**Finding a crystal with a chosen minimum direct gap among crystals that contain gallium**

The question is which of 11 crystals that contain gallium has a minimum direct gap of 3.36 eV, to within 0.04 eV. To answer it, we calculate the minimum direct gap candidate by candidate, using LDA in Quantum ESPRESSO 7.5. A different method, r2SCAN, was used earlier to relax the crystal structures. Here is the mean atomic mass of each candidate, which is already known:

| candidate | structure | mean atomic mass (u) |
|---|---|---|
| GaInN2 | Pmc2_1 | 53 |
| Al3Ga2AsP4 | R3m | 42 |
| AlGaIn2N4 | Pm | 48 |
| GaHO2 | Pmn2_1 | 26 |
| AlGaIn2P4 | R3m | 56 |
| AlGa5As2P4 | P3m1 | 54 |
| Ga2AsP | P3m1 | 61 |
| YScGaN3 | P3m1 | 41 |
| GaInBN3 | Imm2 | 40 |
| GaInO3 | R3c | 47 |
| Sc2GaInSe6 | R3 | 75 |

To choose well, we use what earlier results show for crystals that contain gallium, namely that a higher mean atomic mass mostly comes with a smaller minimum direct gap. We begin with AlGaIn2P4, and the result is 0.66 eV. To bring the value up, we go to a crystal with a lower mean atomic mass: GaHO2, at 26 u. This gives 3.34 eV. So this is the crystal we were looking for, and the search stops here after two runs.